Goal: find the strain along [100] under uniaxial stress at which the density of Ba2SrTi3O9 (Cmmm) reaches 5.722 g/cm³, within 0.005 g/cm³. Calculations with r2SCAN in VASP 6.6.1 answer this. We can run at -1.6, -0.8, 0, +0.8 and +1.6 %, nothing in between.

Starting at 0 %: 5.749 g/cm³.

Stretching a crystal usually lowers its density. With the current value too high, that points to +0.8 %, which gives 5.724 g/cm³.

Close enough to 5.722 g/cm³, and the search stops here.